We search for the biaxial strain in the (010) plane that brings the strain normal to the plane of WMo3S8 (Imm2) to -0.180 % within 0.030 %, using PBE+D3(BJ) in VASP. The available runs cover -1, -0.5, +0.5 and +1 % and no settings in between.

The first run, at +1 %, gives -0.325 %.

The current result is too low, and a crystal that is stretched in a plane usually gets thinner across it. The search therefore tries -0.5 % next and obtains 0.170 %.

The straight line through the two latest runs hits the target at about +0.56 %. We take +0.5 %, the nearest setting, and obtain -0.164 %.

This lies within the tolerance around the target of -0.180 %, so the search stops after three runs.